Which of 13 sheets that contain bromine has an ionisation energy of 6.75 eV, within 0.10 eV? We calculated the ionisation energy for one candidate at a time with LDA in GPAW.

The band gap of each candidate is already known from earlier calculations:

| candidate | form | band gap (eV) |
|---|---|---|
| Mg4I3Br5 | single layer | 3.83 |
| HfBr2 | single layer | 0.76 |
| CuBr | single layer | 1.61 |
| BiSBr | single layer | 1.52 |
| SbSBr | single layer | 0.53 |
| CrSBr | single layer | 0.35 |
| ZnCd3Br8 | single layer | 3.30 |
| LuSBr | single layer | 2.57 |
| GaSBr | single layer | 1.28 |
| CdBr2 | parallel, Br over Cd | 2.98 |
| ZnBr2 | single layer | 3.39 |
| MgBr2 | single layer | 4.80 |
| TiBr2 | single layer | 0.30 |

For sheets that contain bromine, earlier results show that a larger band gap mostly goes with a higher ionisation energy. The choice of candidate follows this. The first candidate is CrSBr, with an ionisation energy of 5.67 eV. Since the value falls short, we chose CuBr, with a larger band gap of 1.61 eV, and obtained 5.41 eV. For CuBr the value went the wrong way despite the rule of thumb, which shows that the band gap does not decide everything. We carried on. Since the value falls short, we chose ZnBr2, with a larger band gap of 3.39 eV, and obtained 7.03 eV. A straight line through the last two results puts the target at a band gap of about 3.08 eV. Of those left, CdBr2 comes nearest (2.98 eV), and it gives 7.23 eV. CdBr2 does not follow the rule of thumb: its result lies further from the target, so the band gap alone is not enough. We continued. Since the result is too high, the next candidate should have a smaller band gap. We choose LuSBr, with 2.57 eV, and obtain 6.79 eV. That identifies the crystal sought, and no further candidates are needed.